At what share of Be replaced by Ti does Be (hcp) reach a density of states near the Fermi level of 0.536 states/eV per atom, to within 0.060 states/eV per atom? Calculations with PBE in VASP 6.6.1 can settle this. For this one, runs can be done at 0, 25, 50, 75 and 100 % and nowhere in between.

Starting at 75 %, the run gives 1.099 states/eV per atom.

Too high, but a single run doesn't show the trend. A second run at 25 % gives 0.499 states/eV per atom. That meets the target within the tolerance, and the search ends here.